# Ba2Ni5Ge4 (C2/m): solving for the biaxial strain in the (010) plane that yields a given mean nearest-neighbour distance

At what biaxial strain in the (010) plane does Ba2Ni5Ge4 (C2/m) reach a mean nearest-neighbour distance of 2.4920 Å, to within 0.0020 Å? To find out, we run r2SCAN calculations in VASP at several settings. Calculations are possible at -1.6, -0.8, 0, +0.8 and +1.6 %, and at no other settings.

To begin, we calculate at 0 %. The result is 2.5003 Å. Running -0.8 % next gives 2.4915 Å. This setting was chosen because the value was too high and stretching a crystal usually moves its atoms apart. The result falls within the tolerance, which completes the search.